Among 12 crystals of space group R3m, we look for a maximum zone-centre phonon frequency without LO shift of 732.5 cm⁻¹ with a tolerance of 20.0 cm⁻¹. The maximum zone-centre phonon frequency without LO shift of each candidate is calculated with LDA in CP2K, one at a time. For every candidate, the mean atomic mass is already known. It is listed in the table below.

```
candidate,mean atomic mass (u)
Si7Sn3,55.27
GaInSe2,85.62
InBAs2,68.87
AlSbTe2Se,96.58
InAlSb2,96.33
AlInSbAs,84.62
InBP2,46.89
CaZnSeS,54.12
GeSnSeS,75.59
GaBAsP,46.61
InBSb2,92.29
Bi2Te2S,141.04
```

For crystals of space group R3m, earlier results give a useful rule: when the mean atomic mass is higher, the maximum zone-centre phonon frequency without LO shift is mostly lower. The choice below follows this rule.

Candidate 1 is InBSb2, with a calculated maximum zone-centre phonon frequency without LO shift of 531.0 cm⁻¹. This is too low, so the next candidate should have a lower mean atomic mass. We take InBAs2, whose mean atomic mass is 68.87 u. It gives 630.3 cm⁻¹. The result is below the target. The next choice is a crystal with a lower mean atomic mass: CaZnSeS, at 54.12 u. It gives 318.9 cm⁻¹. For CaZnSeS, the value went the wrong way, contrary to the rule of thumb. This shows that the mean atomic mass is not the only factor. We continue. To raise the result, we choose a lower mean atomic mass. The candidate GaBAsP (46.61 u) gives 726.4 cm⁻¹. The result lies within the tolerance around the target, which makes this crystal the answer to the search.